Our target is a maximum zone-centre phonon frequency without LO shift of 571 cm⁻¹, within 20 cm⁻¹, among 16 crystals of four elements. Candidates are calculated one at a time with MACE-MPA-0+D3(BJ) in MACE 0.3.16.

The following table collects the bulk modulus for each candidate, as obtained in earlier calculations.

| candidate | bulk modulus (GPa) |
|---|---|
| SrHgPBr (Pmm2) | 31.06 |
| MgZnCdO3 (Cmc2_1) | 111.97 |
| MnPbI2Cl2 (P2/m) | 17.77 |
| BaSrZr2O6 (Fm-3m) | 159.12 |
| K3TaSb2O9 (P-3m1) | 158.02 |
| Mg2Cd4Te3Se3 (P3m1) | 40.97 |
| LuYTa2O8 (P2) | 135.94 |
| AlGa2InO6 (R3) | 196.93 |
| KLaZr2O6 (Pmm2) | 142.30 |
| MgZnAl4O8 (F-43m) | 203.95 |
| CdGe2SnO7 (C2) | 124.89 |
| MgZn3CdTe5 (R3m) | 47.07 |
| HfGe2SnO8 (Cmm2) | 194.76 |
| MgSc2SnO6 (P-6m2) | 150.41 |
| BaYbPCl (R3m) | 33.84 |
| BaCaTi2O6 (P4mm) | 125.79 |

We are guided by earlier results for crystals of four elements, in which a higher bulk modulus mostly came with a higher maximum zone-centre phonon frequency without LO shift. Calculating BaCaTi2O6 first, we find a maximum zone-centre phonon frequency without LO shift of 762 cm⁻¹. This is too high, so we turn to a crystal with a lower bulk modulus: MgZn3CdTe5, whose bulk modulus is 47.07 GPa. It gives 270 cm⁻¹. A linear estimate from the two latest results points to a bulk modulus around 95.23 GPa, and MgZnCdO3 (111.97 GPa) is the nearest candidate still left. It gives 575 cm⁻¹. This is within the tolerance of the target value, so this crystal is the one we were looking for, found after three runs.